Here the goal is a volume per atom of 13.0 Å³, to within 0.7 Å³, and the candidates are 14 crystals that contain cadmium. Using LDA in VASP 6.6.1, we calculate them one at a time. The mean atomic mass of every candidate is already known:

```
candidate	structure	mean atomic mass (u)
Mg5CdTe3S3	P3m1	59
MgZn2CdO4	Pmm2	41
ZnCdW2O8	P2	56
Cd2Si	antifluorite	84
Cd2SeS	R3m	84
CsCdI2Br	Pmmm	116
MgZnCd4Se6	Pm	84
Zn5CdS2O4	P3m1	47
Cd5Te3Se2	R-3m	110
Zn2CdTe3	P3m1	104
Y2CdSe4	spinel	87
CdGe2SnO7	C2	44
Cd6TeSe5	Cm	100
CaY4CdSe8	F-43m	81
```

Previous results give us a rule of thumb for crystals that contain cadmium. When their mean atomic mass is higher, their volume per atom is mostly larger too, and this guides the choice.

First up is Zn2CdTe3, and its volume per atom is 29.0 Å³. The result is above the target, so we turn to a crystal with a lower mean atomic mass, namely Zn5CdS2O4 (47 u), which gives 14.4 Å³. A straight line through the last two results puts the target at a mean atomic mass of about 42 u. Of the crystals left, MgZn2CdO4 comes closest, at 41 u, and it gives 12.4 Å³. This crystal fits the target of 13.0 Å³, and the search ends here.